At which thickness of a film with (111) faces does the surface energy of Al3Ni (Cu3Au type) reach 0.70 J/m², to within 0.01 J/m²? Calculations with PBE in VASP answer this. Runs are possible only at 6.7, 8.9, 11.1 and 13.3 Å.

First run at 8.9 Å: the result is 0.66 J/m². This falls short, but a single run gives no direction. A second run, at 11.1 Å, gives 0.62 J/m².

This went the wrong way, so 6.7 Å is tried instead. It gives 0.70 J/m². This lies close enough to the target of 0.70 J/m², and the search stops after three runs.